Matching a wanted density within a set of crystals that contain lithium

Among 12 crystals that contain lithium, one with a density of 2.6 g/cm³, within 0.1 g/cm³, is sought. Calculations with WC in GPAW 26.7.0 are run one candidate at a time.

The candidates and their known mean atomic masses are listed below.

```
candidate     structure  mean atomic mass (u)
LiSc2Rh         Heusler                  49.9
LiZnSb           P6_3mc                  64.7
LiAgSi2B2         P-3m1                  32.1
LiF           rock salt                  13.0
LiCl          NiAs type                  21.2
LiMg2Hg         Heusler                  64.0
LiZnN      half-Heusler                  28.8
Li2AgPSe4         I-42m                  58.6
LiZn2Rh         Heusler                  60.2
LiInSn     half-Heusler                  80.2
LiInSe2           P-4m2                  69.9
BaLiPdH3       P6_3/mmc                  42.3
```

Earlier results for crystals that contain lithium show a trend. Those with a higher mean atomic mass mostly have a higher density. We use this to guide the choice.

We start with LiZn2Rh, which gives 7.5 g/cm³.

This is too high, so the next candidate has a lower mean atomic mass: LiF, with 13.0 u. It gives 2.6 g/cm³.

This crystal is the one we looked for. The search ends here.